Effective electron mass among crystals that contain tungsten

The question: which of 9 crystals that contain tungsten has an effective electron mass of 0.591 mₑ, within 0.005 mₑ? The effective electron mass is calculated with r2SCAN in GPAW 26.7.0, for one candidate at a time. The geometries come from an earlier relaxation with PBE+D3(BJ). The table shows the band gap for every candidate, taken from earlier calculations.

| candidate | band gap (eV) |
|---|---|
| WSe2 (P6_3/mmc) | 0.98 |
| WSeS (R3m) | 0.94 |
| WMoS4 (P-6m2) | 0.90 |
| W3MoTe4Se4 (Pmm2) | 0.81 |
| WSeS (P-3m1) | 0.83 |
| WSeS (P6_3mc) | 0.92 |
| W2Mo2SeS7 (P3m1) | 0.66 |
| WSeS (P-6m2) | 0.90 |
| W2Se3S (P3m1) | 0.92 |

We use a rule from earlier results for crystals that contain tungsten. A larger band gap usually comes with a smaller effective electron mass. This guides the choice.

Start with WSeS (P-6m2). The calculated effective electron mass is 0.436 mₑ. A smaller band gap should bring the value up. So we try W2Mo2SeS7, at 0.66 eV. The result is 0.685 mₑ. A larger band gap should bring the value down. So we try W3MoTe4Se4, at 0.81 eV. The result is 0.589 mₑ. That is the crystal we wanted. It took three runs.